Searching crystals of space group Cc for a target mean nearest-neighbour distance

The question here is which of 13 crystals of space group Cc has a mean nearest-neighbour distance of 2.4671 Å, within 0.0400 Å, with the mean nearest-neighbour distance calculated for one candidate at a time at the PBEsol level in GPAW 26.7.0. For all candidates the mean atomic mass is available in advance, as the following table shows.

| candidate | mean atomic mass (u) |
|---|---|
| Cu2SnS3 | 57.0 |
| Zn3CdHgTe5 | 114.7 |
| SiO2 | 20.0 |
| GeSn3 | 107.2 |
| Al3As2P | 43.6 |
| Ga2S3 | 47.1 |
| AlB2N3 | 15.1 |
| AlInO3 | 38.0 |
| Na4CuO3 | 25.4 |
| Cd4GeS6 | 65.0 |
| Cd4SnS6 | 69.2 |
| Ga3SbAs2 | 80.1 |
| Cd4SiS6 | 60.9 |

Earlier results for crystals of space group Cc point to a common trend: where the mean atomic mass is higher, the mean nearest-neighbour distance is mostly larger as well. This relation guided the choice of candidates.

1. The first candidate is SiO2, whose mean nearest-neighbour distance comes out as 1.6258 Å.
2. Since the target is undershot, the next candidate is GeSn3, whose mean atomic mass is higher at 107.2 u, and it returns 2.6622 Å.
3. Drawing a straight line through the two most recent results places the target at a mean atomic mass of roughly 90.8 u, which leads to Ga3SbAs2 (80.1 u) and a result of 2.4890 Å.

This crystal is therefore the one that was sought, and the search ended there.